# Looking for the right band gap among crystals of four elements

The search is for one of 10 crystals of four elements with a band gap of 2.102 eV, give or take 0.080 eV. Each candidate is calculated in turn with PBE in CP2K 2026.2.

Previous calculations provide a starting point: the mean nearest-neighbour distance of each candidate, shown here.

```
candidate,mean nearest-neighbour distance (Å)
Ta2Mo2Si5Ge3 (Amm2),2.6705
NiPdSiGe (Pmn2_1),2.4129
TiGe2SnO6 (Amm2),1.9276
Sc2TaNbO8 (P2),1.9554
Cs2AgBiBr6 (Fm-3m),3.1030
HfCrCN (R3m),2.1559
TaNbAs2O8 (Pm),1.9117
NaScSn2O6 (C2/m),2.0484
AlGa2As2P (Imm2),2.4267
Al3NiPtIr (P4mm),2.5716
```

Past results for crystals of four elements point the way, since a larger mean nearest-neighbour distance in these crystals has mostly come with a smaller band gap.

We start with NiPdSiGe, which comes out at 0.000 eV.

The value lies below the target. A crystal with a smaller mean nearest-neighbour distance should help, so TaNbAs2O8 (1.9117 Å) is next, giving 2.075 eV.

So this is the crystal we set out to find, and it took two runs to get there.